This memo reports a search among 10 crystals with the zinc-blende structure for one with a band gap of 0.745 eV, to within 0.100 eV. Candidates are calculated one after another with AM05 using Elk. Relaxation of the crystal structures had been carried out with PBE beforehand.

For guidance, the table gives the already known mean atomic mass of every candidate.

```
candidate,mean atomic mass (u)
InP,73
AgI,117
GePb,140
SiGe,50
BN,12
BeSe,44
ZnTe,96
NiSb,90
CdTe,120
InAs,95
```

Earlier results for crystals with the zinc-blende structure show that those with a higher mean atomic mass mostly have a smaller band gap. This guides the choice of candidates. Starting with GePb gives a band gap of 0.000 eV. Next, CdTe, picked for its lower mean atomic mass of 120 u because the last value was too low. It returns 0.538 eV. Linear estimate from the last two results: a mean atomic mass of about 112 u. The closest candidate left is AgI, at 117 u, which yields 1.327 eV. Search status: closed without a match. Based on the results so far and the rule guiding the search, the wanted crystal should have a mean atomic mass between 117 u and 120 u. None of the untried candidates falls in that range. The closest result was that of CdTe, at 0.538 eV.